**GaSe (single layer) and the biaxial strain in its plane needed for a target electron affinity**

We look for the biaxial strain in its plane that brings the electron affinity of GaSe (single layer) to 4.0 eV, within 0.1 eV, using r2SCAN calculations in VASP. We can compute the crystal only at -2, -1, 0, +1 and +2 %.

A first calculation at 0 % yields 3.6 eV.

That is too low, and one run does not show which way to go, so we try -1 %. It gives 3.4 eV.

A linear estimate from the last two results points to about +2.0 %. We run the closest setting, +2 %, and get 4.0 eV.

The value falls inside the tolerance around the target, which ends the search after three runs.

Here are all the runs, in the order they were made.

\begin{tabular}{lr}
\hline
strain (\%) & electron affinity (eV) \\
\hline
0 & 3.6 \\
-1 & 3.4 \\
2 & 4.0 \\
\hline
\end{tabular}